To establish the pressure at which the c-axis Drude plasma energy of Ru (hcp) equaled 10.071 eV to within 0.020 eV, a series of r2SCAN calculations was run in the unnamed code. Only the settings 0, 4, 8, 12 and 16 GPa were available for the calculations.

The starting point was 0 GPa, with a result of 9.677 eV. An extreme setting was used first, and its result was too low. This left settings on one side only. Of these, 8 GPa was calculated next, with a result of 9.877 eV. A linear estimate from the last two runs placed the target near 15.8 GPa. The run at 16 GPa, the closest available setting, yielded 10.063 eV. With this value within the tolerance, the search ended.